Li4Co3OF8 (Cm) and its mean nearest-neighbour distance: a scan of biaxial strain in the (100) plane

The aim is to find the biaxial strain in the (100) plane at which the mean nearest-neighbour distance of Li4Co3OF8 (Cm) reaches 1.975 Å, to within 0.002 Å. This is determined from calculations with PBEsol in the unnamed code. Calculations are available only at -2, -1, 0, +1 and +2 %.

A first run at +2 % yields 2.003 Å. At this stage the result is too high. It is known that stretching a crystal usually moves its atoms apart, so the search moved to 0 %, which gave 1.988 Å. A linear estimate from the last two runs puts the target at roughly -1.7 %. The closest setting available is -2 %, and it gives 1.968 Å. On a linear estimate from the two latest runs, the target lies near -1.3 %. The nearest setting is -1 %, giving 1.979 Å. No available setting reaches 1.975 Å within the tolerance. The adjacent settings -2 % and -1 % give results on either side of it. Setting -1 % is the closer, with 1.979 Å, and a linear estimate between the two gives about -1.4 %.

The runs discussed, in the order in which they were done:

| strain (%) | mean nearest-neighbour distance (Å) |
|---|---|
| 2 | 2.003 |
| 0 | 1.988 |
| -2 | 1.968 |
| -1 | 1.979 |